**Looking through crystals of space group P422 for a wanted lattice parameter a**

Using PET-MAD-S 1.6 in UPET 0.3.1, calculate the lattice parameter a of 10 crystals of space group P422 one by one until one comes to 8.22 Å within 0.09 Å.

Known mean atomic mass for all candidates:

| candidate | mean atomic mass (u) |
|---|---|
| BaAl4PbTe8 | 105.23 |
| CaAl4PbTe8 | 98.29 |
| Nb8Ni2SiSn | 83.95 |
| WGeTe8 | 127.73 |
| TaNbSe8 | 90.56 |
| TaNbS8 | 53.03 |
| SrAl4PbTe8 | 101.68 |
| Al8Cu2PtIr | 60.85 |
| TaNbTe8 | 129.47 |
| CaAl4PbSe8 | 70.50 |

Within crystals of space group P422, earlier results suggest that a higher mean atomic mass mostly means a larger lattice parameter a. Candidates picked with that in mind. Run 1: BaAl4PbTe8, with a lattice parameter a of 8.43 Å. Going to a lower mean atomic mass because the value is too high: SrAl4PbTe8, mean atomic mass 101.68 u, result 8.29 Å. This crystal meets the target of 8.22 Å. Search ended after two runs.